# Tuning the band gap of GaInSeS (Pm) by strain along [100] under uniaxial stress

For GaInSeS (Pm), the question is which strain along [100] under uniaxial stress gives a band gap of 0.42 eV within 0.01 eV. Each run is an LDA calculation in CP2K 2026.2. Before these calculations, all structures had been relaxed with PBE+D3(BJ). The answer is limited to the computed settings, which are -0.75, 0, +0.75 and +1.5 %.

The first run, at 0 %, gives 0.45 eV.

This is too high, and one run does not show which way to go, so a second run is made at +1.5 %. It gives 0.35 eV.

The last two results, joined by a straight line, point to about +0.45 %. At +0.75 %, the nearest setting, the result is 0.40 eV.

The search ends without a setting that satisfies the tolerance. The results for the neighbours 0 % and +0.75 % lie on either side of 0.42 eV. The better of the two is +0.75 %, at 0.40 eV. Linear interpolation between them suggests a setting of about +0.45 %.